This section finds the biaxial strain in the (111) plane that gives Cu3AsS4 (P-43m) a strain normal to the plane of −1.1 %. The tolerance is 0.2 %. BEEF-vdW calculations in VASP are used. The available settings are -2, -1, +1 and +2 %. No other settings can be run.

The search begins at −1 %, which gives 0.8 %. The last result is too high, and a crystal that is stretched in a plane usually gets thinner across it. The next setting is +1 %. It yields −0.8 %. We go further in the same direction, to +2 %. The result is −1.6 %. Between +1 % and +2 % there is no further setting to try. Their results enclose −1.1 %, yet neither is within the tolerance. The closer one is +1 %, at −0.8 %. A linear estimate places the target near +1.4 %.